The question addressed was which of 10 sheets that contain tellurium would have a work function of 4.4 eV with a tolerance of 0.1 eV. Calculations with PBE+D3(BJ) in Quantum ESPRESSO were performed on one candidate at a time.

The following table records the mean nearest-neighbour distance of the candidates, taken from calculations made earlier.

| candidate | form | mean nearest-neighbour distance (Å) |
|---|---|---|
| As2TeC2 | 2 layers | 2.08 |
| InSbTe3 | single layer | 2.97 |
| B2TeS2 | parallel, S over S | 2.05 |
| SnTe2 | parallel, Te over a deeper Te | 2.98 |
| SiTe2 | 5 layers | 2.71 |
| LaTe3 | 2 layers | 3.17 |
| In3Te4 | 2 layers | 2.94 |
| In2Te3 | single layer | 2.93 |
| Ge2P2Te | 3 layers | 2.43 |
| CuTe | 3 layers | 2.59 |

Among sheets that contain tellurium, a larger mean nearest-neighbour distance had been found mostly to go with a larger work function in earlier results. The search made use of this trend.

1. SnTe2 was calculated first, and its work function was found to be 4.9 eV.
2. As the value exceeded the target, the next candidate was CuTe, whose mean nearest-neighbour distance was smaller at 2.59 Å. The result was 4.4 eV.

This result identified the crystal that had been sought, after two runs.